### Locating a wanted effective electron mass among crystals that contain lead

The search covers 8 crystals that contain lead and seeks an effective electron mass of 0.28 mₑ, within 0.01 mₑ, using LDA in SIESTA 5.4.2 for one candidate after another. The geometries rest on a prior relaxation with rev-vdW-DF2, a different method from the one used for the values. Earlier calculations provide the band gap of every candidate. The table shows these values.

```
candidate         band gap (eV)
Zn3PbO4 (R3m)              0.97
ScTaPb2O6 (Pmm2)           2.45
Mg3PbO4 (I4mm)             1.32
GePbO2 (Cmc2_1)            1.47
PbC2O4 (P-1)               2.61
MgPbO2 (P4mm)              1.45
TaPb2BiO6 (Pmm2)           1.24
SnPbO2 (Cm)                1.27
```

Earlier results for crystals that contain lead show that those with a larger band gap mostly have a larger effective electron mass. This guides the choice of candidates. A calculation for GePbO2, the first candidate, gives an effective electron mass of 0.32 mₑ. The result exceeds the target. The search moves to a smaller band gap and takes MgPbO2 (1.45 eV), which gives 0.37 mₑ. Contrary to the rule of thumb, the value for MgPbO2 lies further from the target, so other factors besides the band gap play a part. Since the value lies above the target, the search picks Mg3PbO4, whose band gap of 1.32 eV is smaller. It gives 0.28 mₑ. The result for Mg3PbO4, 0.28 mₑ, matches the target of 0.28 mₑ, and the search stops after three runs.